**Target mean nearest-neighbour distance for NiSi3P4 (I-42m): search over biaxial strain in the (110) plane**

This search targets a mean nearest-neighbour distance of 2.1829 Å, within 0.0010 Å, for NiSi3P4 (I-42m), varying the biaxial strain in the (110) plane. All runs use PBEsol in VASP 6.6.1. Runs can be performed at -0.75, 0, +0.75 and +1.5 %, and at no other setting.

At 0 %, the first run yields 2.1907 Å.

It is known that stretching a crystal usually moves its atoms apart. As the value was too high, the search moved to -0.75 %, and the result was 2.1824 Å.

With 2.1824 Å at -0.75 %, the target of 2.1829 Å is met. In total, two runs were made.